Objective: identify which of 11 crystals of space group I4mm that contain germanium has a formation energy of -0.3247 eV/atom, within 0.0800 eV/atom. The formation energy is calculated with PBE in VASP, one candidate at a time.

For each candidate, mean nearest-neighbour distance is already available from earlier calculations:

| candidate | mean nearest-neighbour distance (Å) |
|---|---|
| Pt6GeSb | 2.761 |
| PdPt3SiGe3 | 2.523 |
| Ge4SnTe3Se2 | 2.753 |
| Pd2Pt2SiGe3 | 2.527 |
| LaYGeO4 | 2.145 |
| BaNi2SiGe | 2.542 |
| TmFe2SiGe | 2.449 |
| MoSiGe | 2.637 |
| Pd4SiGe3 | 2.559 |
| GdCo2GeSn | 2.522 |
| ZrTiGe2O6 | 1.961 |

Among crystals of space group I4mm that contain germanium, mean nearest-neighbour distance and formation energy mostly rise together in earlier results: a larger mean nearest-neighbour distance goes with a higher formation energy. The search uses this.

Pt6GeSb is calculated first. Its formation energy is -0.1774 eV/atom. The last value is too high. Moving to a smaller mean nearest-neighbour distance, the next candidate is Ge4SnTe3Se2, with 2.753 Å. It gives -0.1309 eV/atom. Contrary to expectation, the result for Ge4SnTe3Se2 moved away from the target. This shows that the mean nearest-neighbour distance does not account for everything. The search continues from here. To bring the value down, a crystal with a smaller mean nearest-neighbour distance is taken: MoSiGe, at 2.637 Å. Its result is -0.2862 eV/atom. This crystal meets the target of -0.3247 eV/atom within tolerance. The search ends after three runs.